Which of 15 crystals that contain aluminium reaches a bulk modulus of 162 GPa, within 7 GPa? PET-MAD-S 1.6 calculations in UPET test one candidate at a time. The table lists the mean nearest-neighbour distance of each candidate, as known from earlier calculations.

| candidate | mean nearest-neighbour distance (Å) |
|---|---|
| Sc3Al2N5 (Immm) | 2.1004 |
| Y6AlGaCd2S14 (P3) | 2.5077 |
| AlB2PN2 (I-4m2) | 1.7765 |
| ScAl5N6 (P3m1) | 1.9070 |
| ScAl3In4N8 (Cm) | 1.9859 |
| Al2AsP (Cm) | 2.3960 |
| AlIn4As5 (R3m) | 2.5807 |
| TaAlRu2 (P4/mmm) | 2.6689 |
| Al2Ga2PN3 (Pm) | 1.9825 |
| Al2Ga3Sb3P2 (Imm2) | 2.4681 |
| AlGa2InSb2As2 (Pm) | 2.5502 |
| Al5In2Sb4AsP2 (Cm) | 2.5335 |
| Li2AlGaTe4 (I-4) | 2.6611 |
| Al3GaSb3As (R3m) | 2.5690 |
| AlGaCuSe4 (I-4) | 2.4017 |

The choice is guided by earlier results for crystals that contain aluminium: a larger mean nearest-neighbour distance has mostly come with a lower bulk modulus.

The first candidate, AlIn4As5, gives 58 GPa. Since the result falls short of the target, the next candidate is chosen with a smaller mean nearest-neighbour distance. This is ScAl3In4N8, with a mean nearest-neighbour distance of 1.9859 Å, and its calculation yields 163 GPa. This is the crystal that was wanted, and the search ends.